The aim is to find which of 12 crystals of space group Pm-3m that contain nitrogen has a lattice parameter a of 4.8485 Å, within 0.0200 Å. The lattice parameter a is calculated for one candidate at a time with r2SCAN in the unnamed code. The table below lists each candidate together with its mean atomic mass, which is already known.

| candidate | mean atomic mass (u) |
|---|---|
| Al3InN4 | 31 |
| YAl3N4 | 28 |
| Zr3HfCN3 | 63 |
| ScHf3N4 | 80 |
| HfTi3CN3 | 47 |
| La3YN | 104 |
| Zr3WN4 | 64 |
| Hf4C3N | 96 |
| YIn3N4 | 61 |
| GaCu3N | 55 |
| HfNb3CN3 | 64 |
| YGa3N4 | 44 |

Among crystals of space group Pm-3m that contain nitrogen, earlier calculations indicate that those with a higher mean atomic mass generally also have a larger lattice parameter a, and the selection was made on this basis. For the first candidate, HfTi3CN3, the lattice parameter a comes out as 4.3430 Å. The result lies below the target, so ScHf3N4, whose mean atomic mass is higher at 80 u, is calculated next. It yields 4.5133 Å. This result is too low, so a crystal with a higher mean atomic mass is taken next: La3YN, with 104 u. It gives 5.2405 Å. The straight line through the two latest results indicates a mean atomic mass of about 91 u. Among those left, Hf4C3N, at 96 u, is nearest. It yields 4.6117 Å. The search ended without a result. On the evidence of the computed values and the rule that guided the selection, the sought crystal would have a mean atomic mass between 96 u and 104 u, but none of the remaining untried candidates falls within that range. The closest value obtained was that of Hf4C3N, at 4.6117 Å.